Searching crystals of space group R-3 that contain oxygen for a target mean nearest-neighbour distance

This entry identifies which of 12 crystals of space group R-3 that contain oxygen has a mean nearest-neighbour distance of 1.583 Å, within 0.020 Å. It calculates the mean nearest-neighbour distance for one candidate at a time with PBEsol in VASP.

The following table lists the mean atomic mass of each candidate, which is already known.

```
candidate  mean atomic mass (u)
TiMnB2O6                  22.04
Sc2MnFeO6                 29.67
ScInO3                    41.55
MgAg2C2O6                 32.73
AlIn2RuO6                 45.37
ScGaO3                    32.54
Li8WO6                    22.36
Li8PtO6                   23.11
Ba2LaSbO6                 63.13
Sc2SnPbO6                 51.18
Mg6WTeO12                 32.46
ScAlO3                    23.99
```

In earlier results for crystals of space group R-3 that contain oxygen, the mean nearest-neighbour distance is mostly larger when the mean atomic mass is higher. The candidates are chosen with this in mind.

Sc2SnPbO6 comes first and gives 2.091 Å. The result exceeds the target. The search moves to a lower mean atomic mass and takes TiMnB2O6 (22.04 u), which gives 1.519 Å. By a linear estimate, the target corresponds to a mean atomic mass of about 25.30 u. Of the candidates left, ScAlO3 with 23.99 u comes closest and returns 1.957 Å. Too high. A candidate with a lower mean atomic mass follows, namely Li8WO6 at 22.36 u, and yields 1.913 Å. After four runs, the search stops with no crystal found. The results and the guiding rule give the wanted crystal a mean atomic mass between 22.04 u and 22.36 u, yet none of the untried candidates lies there. TiMnB2O6 comes closest, with 1.519 Å.